**Screening crystals of space group Pnma for a target maximum atomic spin moment**

We sought, among 11 crystals of space group Pnma, a crystal with a maximum atomic spin moment of 2.86 μB to within 0.20 μB. Candidates were calculated one after another with PBE+U using VASP 6.6.1. Values of the volume per atom from earlier calculations are collected for all candidates in the following table.

| candidate | volume per atom (Å³) |
|---|---|
| CrSO3F | 15.38 |
| CaCrO3 | 10.94 |
| LiEuGdTe3 | 31.45 |
| GdZnRh | 19.56 |
| LaMnO3 | 12.75 |
| EuAl2Sb4 | 30.36 |
| YCrO3 | 11.36 |
| GdSO4F | 14.07 |
| NaNiCuO2 | 12.60 |
| GdMgSn | 26.11 |
| MnTl2O3 | 16.11 |

Earlier results for crystals of space group Pnma show that those with a larger volume per atom mostly have a larger maximum atomic spin moment. This trend was used to guide the choice among the candidates.

The first candidate, GdSO4F, gives a maximum atomic spin moment of 6.83 μB.

With the value above the target, the search moved to CaCrO3, a crystal with a smaller volume per atom (10.94 Å³), which gives 2.14 μB.

Fitting a straight line to the last two points, the target corresponds to a volume per atom near 11.42 Å³. YCrO3, at 11.36 Å³, is the nearest candidate left and yields 2.88 μB.

This agrees with the target of 2.86 μB within the tolerance, so this crystal is the one sought, identified after three runs.